Controlling the density of TiSiGe (Fdd2) with the strain along [100] under uniaxial stress

Runs with PBEsol in GPAW were used to locate the strain along [100] under uniaxial stress at which the density of TiSiGe (Fdd2) equals 5.551 g/cm³ to within 0.008 g/cm³. We can run the calculations at 0, +1, +2 and +3 % and at no other setting.

Starting at 0 %, the result is 5.607 g/cm³. So far the value is too high. The next setting follows from the fact that stretching a crystal usually lowers its density, which points to +2 %. Its result is 5.530 g/cm³.

A straight line through the last two runs reaches the target at about +1.5 %. The nearest available setting is +1 %, which gives 5.569 g/cm³. There is no setting between +1 % and +2 %, and the target of 5.551 g/cm³ sits between their results without either being within the tolerance. The closest is +1 %, giving 5.569 g/cm³. A linear estimate for the target is about +1.5 %.